This entry finds the biaxial strain in the (001) plane at which the density of PtIrSi2 (Pmn2_1) reaches 12.70 g/cm³, within 0.03 g/cm³. Calculations with PBEsol in GPAW supply each value. Runs are possible at -2, -1, 0, +1 and +2 % only.

The initial setting is +1 %, and the result is 12.56 g/cm³. The value so far is too low. Since stretching a crystal usually lowers its density, the search moves to 0 %, which gives 12.70 g/cm³. This meets the target of 12.70 g/cm³ within the tolerance, so no further run follows.